### A target maximum zone-centre phonon frequency without LO shift among crystals that contain arsenic

Which of 15 crystals that contain arsenic reaches a maximum zone-centre phonon frequency without LO shift of 279.13 cm⁻¹, within 9.00 cm⁻¹, is settled by calculation. With GFN1-xTB in tblite 0.8.0, the candidates are treated one at a time. For each candidate, the volume per atom is already known from previous calculations, and the table below gathers them.

<table>
<tr><th>candidate</th><th>structure</th><th>volume per atom (Å³)</th></tr>
<tr><td>AlGa3As3P</td><td>Pm</td><td>23.03</td></tr>
<tr><td>In3TlAs4</td><td>P3m1</td><td>28.79</td></tr>
<tr><td>Al4SbAsP2</td><td>R3m</td><td>22.18</td></tr>
<tr><td>In8AsP7</td><td>R3</td><td>23.80</td></tr>
<tr><td>Al4SbAs2P</td><td>P3m1</td><td>22.38</td></tr>
<tr><td>In5As4P</td><td>Cm</td><td>27.75</td></tr>
<tr><td>AlGa4As5</td><td>I-4m2</td><td>23.55</td></tr>
<tr><td>Al2Ga4As3P3</td><td>Cm</td><td>22.58</td></tr>
<tr><td>Ga5SbAs6</td><td>P3m1</td><td>24.90</td></tr>
<tr><td>Al4GaAs5</td><td>R3m</td><td>22.14</td></tr>
<tr><td>Al6SbAsP4</td><td>Pm</td><td>21.90</td></tr>
<tr><td>In5AsP3N</td><td>Cm</td><td>24.61</td></tr>
<tr><td>Al3BAs2P2</td><td>Pmm2</td><td>19.08</td></tr>
<tr><td>Al5GaAs3P3</td><td>Cm</td><td>21.67</td></tr>
<tr><td>Al4Ga3As7</td><td>R3m</td><td>22.64</td></tr>
</table>

Among crystals that contain arsenic, a larger volume per atom has mostly gone together with a lower maximum zone-centre phonon frequency without LO shift in earlier results, and the search makes use of this.

We begin with Al3BAs2P2 and obtain 563.92 cm⁻¹.

To bring the value down, we move to a larger volume per atom and take In3TlAs4, at 28.79 Å³. The calculation gives 234.74 cm⁻¹.

Joining the last two results by a straight line, we expect the target at a volume per atom of about 27.48 Å³. Among those left, In5As4P (27.75 Å³) is nearest and gives 329.69 cm⁻¹.

The search therefore finishes without finding the crystal it was meant to find. From the values obtained and the rule behind the choice of candidates, one expects that crystal to have a volume per atom in the range from 27.75 Å³ to 28.79 Å³. The candidates still untried all lie outside this range. The closest value seen so far is 234.74 cm⁻¹, obtained for In3TlAs4.